Searching among lithium vacancies for a chosen defect formation energy

Among 12 lithium vacancies, we look for one whose defect formation energy is 1.33 eV, to within 0.10 eV. Each candidate is calculated separately with PBEsol, using VASP.

Before starting, it helps to recall the outward shift of the neighbours of the candidates, known from earlier calculations:

```
candidate    crystal structure                                                                                                 defect  mean outward shift of neighbours (Å)
LiCoAs                  P4/nmm                                                                           Li vacancy, cell of 23 atoms                                  0.00
Li16TaNbP8O                 R3                                                             Li vacancy (site 3 of 8), cell of 26 atoms                                  0.19
LiSrH3        cubic perovskite                                                                           Li vacancy, cell of 39 atoms                                  0.05
Li6BiSb                   R-3m  Li vacancy (next to 1 Bi, 10 Li and 3 Sb), −0.5% biaxial strain in the (0001) plane, cell of 31 atoms                                 -0.17
LiHg2Bi                Heusler                                                                           Li vacancy, cell of 31 atoms                                 -0.03
LiMg2Pt                Heusler                                                                           Li vacancy, cell of 31 atoms                                 -0.10
Ba3LiN                P6_3/mmc                                                                           Li vacancy, cell of 29 atoms                                  0.01
LiO                      P-62m                                                             Li vacancy (site 2 of 2), cell of 35 atoms                                  0.09
Sr4LiMg                   I422                                                                           Li vacancy, cell of 23 atoms                                  0.01
Li3Bi                 P6_3/mmc                                                            Li vacancy (11-fold site), cell of 23 atoms                                 -0.09
NaLiY2Se4                 C2/m                                                                           Li vacancy, cell of 31 atoms                                  0.04
LiHg                      R-3m                                                                           Li vacancy, cell of 31 atoms                                 -0.04
```

In earlier results for lithium vacancies, crystals whose outward shift of the neighbours is larger mostly have a defect formation energy that is higher. This gives us a reasonable order in which to try the candidates. For the Li vacancy in LiHg, the first crystal we calculate, the defect formation energy is 0.93 eV. That lies below the target, so we look for a larger outward shift of the neighbours. The choice is the Li vacancy in LiCoAs, whose outward shift of the neighbours is 0.00 Å, and the result is 1.27 eV. That matches the target of 1.33 eV, so this is the crystal we wanted, and the search is complete after two runs.